At which pressure does the lattice parameter c of Al3Cu4Ru3 (Pm) reach 6.31 Å, within 0.01 Å? This is answered with LDA calculations in SIESTA. The available settings are limited to 0, 2.5, 5 and 10 GPa.

The search begins at 0 GPa, with a result of 6.48 Å. The result so far is too high, and pressure usually shortens the lattice parameters. This points to 2.5 GPa, which gives 6.43 Å.

By a linear estimate the target lies at about 8.5 GPa. The next run is at the nearest available setting, 10 GPa: 6.31 Å. This meets the target of 6.31 Å within tolerance, so no further runs are needed.

The table gives every run in chronological order.

| pressure (GPa) | c (Å) |
|---|---|
| 0 | 6.48 |
| 2.5 | 6.43 |
| 10 | 6.31 |